## Target minimum direct gap of ZnCd2SeS2 (P3m1) and the strain along [11-20] under uniaxial stress that yields it

This section determines the strain along [11-20] under uniaxial stress that gives ZnCd2SeS2 (P3m1) a minimum direct gap of 1.884 eV, within 0.006 eV, from HSE06@PBE calculations in GPAW 26.7.0. All calculations use structures that we first relax with PBE. The available settings are limited to 0, +1.2, +2.4 and +3.6 %.

A first run at 0 % gives a value of 1.919 eV. The result at the extreme setting exceeds the target, which leaves settings on a single side. Of these, +1.2 % is the next to run, and it returns 1.881 eV. The search therefore ends after two runs, since the result falls within the tolerance.